# Finding a target ionisation energy among films that contain phosphorus

The aim is to find, among 10 films that contain phosphorus, one with an ionisation energy of 3.969 eV (tolerance 0.080 eV). Each candidate is calculated in turn with PBEsol in the unnamed code.

Earlier calculations give the following mean nearest-neighbour distances for the candidates:

| candidate | crystal structure | film | mean nearest-neighbour distance (Å) |
|---|---|---|---|
| In3AsP2(100) | Imm2 | 6.3 Å | 2.547 |
| Sr2Au2AsP(11-20) | P-6m2 | 4.4 Å | 2.625 |
| Ga5AsP4(11-20) | R3m | 5.8 Å | 2.347 |
| SbPO4(010) | P2_1/m | 18.2 Å | 1.649 |
| Ga5As3P2(11-20) | R3m | 3.9 Å | 2.343 |
| Ga3As2P(100) | Imm2 | 7.9 Å | 2.369 |
| BeSnP2(110) | I-42d | 5.7 Å | 2.218 |
| BaZn2P2(100) | I4/mmm | 4.0 Å | 2.454 |
| AlIn4As2P3(11-20) | R3m | 6.2 Å | 2.495 |
| Al2InAsP2(11-20) | P3m1 | 4.0 Å | 2.354 |

In films that contain phosphorus, the mean nearest-neighbour distance and ionisation energy have mostly moved in opposite directions in earlier results: a larger mean nearest-neighbour distance, a lower ionisation energy. That is used to pick the next candidate.

The calculated ionisation energy of BeSnP2(110), the first candidate, is 5.316 eV.

Since the value is too high, a larger mean nearest-neighbour distance is needed. Sr2Au2AsP(11-20), with 2.625 Å, gives 3.659 eV.

A straight line through the last two results puts the target at a mean nearest-neighbour distance of about 2.549 Å. The closest remaining candidate is In3AsP2(100) (2.547 Å), which gives 5.109 eV.

Result after three runs: no hit. Based on the values so far and the search rule, the crystal being sought should have a mean nearest-neighbour distance between 2.547 Å and 2.625 Å, but none of the untried candidates falls in that range. Closest was Sr2Au2AsP(11-20) at 3.659 eV.